This search goes through 10 crystals of space group P-3m1 that contain silver, one at a time, until one shows a maximum zone-centre phonon frequency without LO shift of 267.53 cm⁻¹ within 6.00 cm⁻¹. Method: PET-OMat-S in UPET. Each candidate and its mean nearest-neighbour distance, computed earlier:

<table>
<tr><th>candidate</th><th>mean nearest-neighbour distance (Å)</th></tr>
<tr><td>KAgCl2</td><td>2.9213</td></tr>
<tr><td>AgPtSn2</td><td>2.7767</td></tr>
<tr><td>Al6Co3AgIr2</td><td>2.5387</td></tr>
<tr><td>SrAg2Te2</td><td>2.9810</td></tr>
<tr><td>In3Ag2Au3Pd4</td><td>2.7948</td></tr>
<tr><td>Co6Ag</td><td>2.4611</td></tr>
<tr><td>NaLiAg2Te2</td><td>2.9485</td></tr>
<tr><td>In3Ag2</td><td>2.8835</td></tr>
<tr><td>Al3Ag2</td><td>2.6167</td></tr>
<tr><td>Ga3Ag2</td><td>2.6732</td></tr>
</table>

The choice follows earlier results for crystals of space group P-3m1 that contain silver: those with a larger mean nearest-neighbour distance mostly have a lower maximum zone-centre phonon frequency without LO shift. The first candidate is SrAg2Te2. Its maximum zone-centre phonon frequency without LO shift comes out as 124.21 cm⁻¹. To raise the result, the next crystal has a smaller mean nearest-neighbour distance: Al3Ag2, at 2.6167 Å. Its calculation gives 270.75 cm⁻¹. Found after two runs: this crystal is within the tolerance of the target value.